Which strain along [0001] under uniaxial stress gives InAlN2 (P3m1) a minimum direct gap of 0.73 eV, to within 0.02 eV? PBE+D3(BJ) runs in VASP settle this. The accessible settings are limited to -3, -1.5, 0, +1.5 and +3 %.

First run: 0 %, giving 0.63 eV. Since the value is too low and the direction is not yet known, the next run is at +1.5 %. It gives 0.51 eV. The last two runs give a linear estimate of about -1.2 %. At -1.5 %, the nearest available setting, the result is 0.73 eV. This lies within the tolerance of the target, so no further run is needed. Total: three runs.